On the thickness of a film with (100) faces required for a target mean nearest-neighbour distance in MgZn4O5 (I-4)

Calculations with MACE-MPA-0 in MACE serve to establish the thickness of a film with (100) faces at which MgZn4O5 (I-4) attains a mean nearest-neighbour distance of 1.976 Å, within 0.002 Å. The available runs are restricted to the settings 3.6, 7.2, 10.8 and 14.4 Å.

A first calculation at 3.6 Å gives 1.849 Å. Because the initial run was made at the extreme setting and its value was too low, the search could continue in one direction only. At 10.8 Å the value is 1.971 Å.

The last step brought the result closer without reaching the target. A further step to 14.4 Å gives 1.975 Å. The value is within the tolerance of the target, so the search stops here, after three runs in total.